**Looking through crystals of space group C2/m for a target value of bulk modulus**

Target: a bulk modulus of 137.03 GPa, within 9.00 GPa, for one of 14 crystals of space group C2/m. Calculations are done one at a time with PET-OMAD-S in UPET 0.3.1. Each candidate already has a calculated volume per atom. These are:

| candidate | volume per atom (Å³) |
|---|---|
| NbAsP | 16.6 |
| VW3Si6Ge2 | 13.6 |
| Ta5NbRu6 | 15.5 |
| Hf6C5 | 13.4 |
| Ta2NbC3 | 11.0 |
| Ge3SnTe4 | 26.9 |
| YSc4Al2N7 | 10.9 |
| AlCuAg | 14.3 |
| Mg5Te3Se2 | 23.5 |
| YScIn2N4 | 12.6 |
| Zr3Ti4N7 | 10.4 |
| MgAl4 | 17.3 |
| Zr4ZnPt | 19.5 |
| Hf3Ti2NbN6 | 10.6 |

Earlier results for crystals of space group C2/m show that those with a larger volume per atom mostly have a lower bulk modulus. This guides the choice.

Beginning with Ta5NbRu6 gives 247.18 GPa. To bring the value down, Mg5Te3Se2 is chosen (volume per atom 23.5 Å³, larger). Result: 54.06 GPa. The last two results, joined by a straight line, point to a volume per atom of about 20.1 Å³. Taking Zr4ZnPt, at 19.5 Å³, gives 114.47 GPa. Drawing a straight line through the two latest points gives a volume per atom of roughly 18.0 Å³. MgAl4, with 17.3 Å³, is nearest and yields 71.25 GPa. The rule of thumb fails for MgAl4: its result lies further off. The volume per atom is only a rough guide. To bring the value up, NbAsP is chosen (volume per atom 16.6 Å³, smaller). Result: 137.67 GPa. Close enough to 137.03 GPa, so this crystal is the answer. Stopped after five runs.